The question is which of 16 films with (010) faces that contain oxygen has an electron affinity of 2.835 eV, within 0.200 eV. The electron affinity is calculated with LDA in CP2K 2026.2, for one candidate at a time. The geometry of each crystal was relaxed beforehand, using PBE.

The following table collects known values. It lists the band gap of each candidate, as found in earlier calculations.

```
candidate         crystal structure                     film  band gap (eV)
Mg3Zn4Cd2O9(010)                  –  15 Å, Cd at the surface           0.80
SiO2(010)                        Cc                    4.4 Å           5.93
La2MgTiO6(010)               P2_1/c                    5.7 Å           3.20
MgCd3O4(010)                     Cm                    7.1 Å           1.01
ZrTiPb2O6(010)                 Amm2                   12.0 Å           2.33
LaYO3(010)                   P2_1/m                    3.8 Å           3.13
MgZn2O3(010)                      –  15 Å, Zn at the surface           1.44
LaBO3(010)                   P2_1/m                    7.7 Å           3.62
AlIn2Cu3O6(010)                C2/m                   14.4 Å           0.22
MgZnO2(010)                      Cm                    8.3 Å           1.91
TiSiO4(010)                    Cmmm                    6.4 Å           1.28
SnSiO4(010)                    Cmmm                    6.5 Å           1.42
Ag2O3(010)                     Fdd2                   13.0 Å           0.18
LaInCu2O4(010)                 C2/m                    7.3 Å           1.30
Ge2N2O(010)                  Cmc2_1                    5.8 Å           1.46
MgSn2O3(010)                 P2_1/m                    8.0 Å           1.41
```

Earlier results for films with (010) faces that contain oxygen show that those with a larger band gap mostly have a smaller electron affinity. This guides the choice.

First, Ge2N2O(010) is calculated. The result is 5.188 eV. Since this is too high, LaBO3(010) is chosen next. Its band gap, 3.62 eV, is larger. It gives 2.814 eV. That matches the target. No further crystal needs to be checked.